Setting the maximum zone-centre vibration frequency of YTaCl8 (P2) through the share of Cl replaced by Br

For YTaCl8 (P2), a maximum zone-centre vibration frequency of 395.17 cm⁻¹ is wanted, within 3.00 cm⁻¹. The share of Cl replaced by Br that gives it is found from PET-OMat-S+D3(BJ) calculations in UPET. Only the settings 0, 25, 62.5, 87.5 and 100 % are available for runs.

A first run at 25 % gives 400.23 cm⁻¹. This result is too high. To find the direction, a second run is needed. At 87.5 %, it gives 293.25 cm⁻¹.

The target lies between the results at 25 % and 87.5 %. So 62.5 % is tried next, between them. It gives 393.16 cm⁻¹. The target of 395.17 cm⁻¹ is met at 62.5 %, with 393.16 cm⁻¹. All together, three runs were needed.